### Screening crystals that contain hafnium by band gap

We are looking for a crystal among 14 crystals that contain hafnium whose band gap is 1.84 eV, give or take 0.10 eV. Each candidate is calculated separately with HSE06@PBE in GPAW. Structure relaxation was done beforehand, using r2SCAN+D3(BJ). Before starting, here is the mean atomic mass of every candidate, taken as known.

| candidate | structure | mean atomic mass (u) |
|---|---|---|
| HfSn3S8 | P-3m1 | 65.92 |
| Hf3SeS5 | R3 | 86.08 |
| ZrHfSe3S | Cm | 89.78 |
| Hf3Se5S | R3 | 106.93 |
| HfSnCl8 | P2 | 58.08 |
| Hf3Se2S4 | P-1 | 91.29 |
| ZrHfCl8 | P2 | 55.33 |
| ZrHf3Se8 | P-1 | 104.87 |
| HfSeS | P-3m1 | 96.51 |
| ZrHf2Se2S4 | C2/m | 81.60 |
| HfSn4Se10 | P-3m1 | 96.20 |
| ZrHf2SeS5 | P3m1 | 76.39 |
| HfSeS | R3m | 96.51 |
| Hf2SnSe4S2 | Cm | 95.08 |

Earlier results for crystals that contain hafnium show that those with a higher mean atomic mass mostly have a smaller band gap. We use this to guide the choice.

The first candidate is HfSn4Se10, and its band gap comes out as 1.23 eV. We are below the target. The next crystal, Hf3SeS5, has a lower mean atomic mass (86.08 u) and gives 1.86 eV. That matches the target within the tolerance, and the search ends with this crystal.